### Screening crystals that contain tantalum for a target formation energy

Which of 10 crystals that contain tantalum has a formation energy of -1.3756 eV/atom, within 0.1000 eV/atom? The formation energy is calculated for one candidate at a time with PBE in CP2K.

For each candidate, the mean atomic mass is already known:

| candidate | mean atomic mass (u) |
|---|---|
| ScTaPb2O6 (Fm-3m) | 73.63 |
| Ta2W (P-3m1) | 181.91 |
| TaNbAg2O6 (R3) | 58.56 |
| TaCrO4 (Cmmm) | 49.49 |
| Ta6GeSn (Pm-3) | 159.63 |
| LuTaO4 (C2/m) | 69.99 |
| TaMo3 (R-3m) | 117.20 |
| TaRuGe (P4/nmm) | 118.22 |
| HfTaFe4 (P6_3mc) | 97.14 |
| HfTaNbN3 (Cm) | 82.39 |

Earlier results for crystals that contain tantalum show that those with a higher mean atomic mass mostly have a higher formation energy. This guides the choice of the next candidate.

First, LuTaO4 is calculated. Its formation energy is -3.2463 eV/atom.

The result is below the target. The next candidate, TaRuGe, has a higher mean atomic mass of 118.22 u and gives -0.1193 eV/atom.

By a linear estimate from the last two results, the target lies near a mean atomic mass of 98.84 u. The closest remaining candidate is HfTaFe4 (97.14 u), which gives -0.2316 eV/atom.

Since the value is too high, the search turns to a lower mean atomic mass, choosing ScTaPb2O6 (73.63 u). It gives -2.4046 eV/atom.

On a straight line through the two latest results, the target corresponds to a mean atomic mass near 84.76 u. Next is HfTaNbN3, the closest of those left at 82.39 u. It gives -1.3510 eV/atom.

This crystal is the one that was looked for, so the search ends after five runs.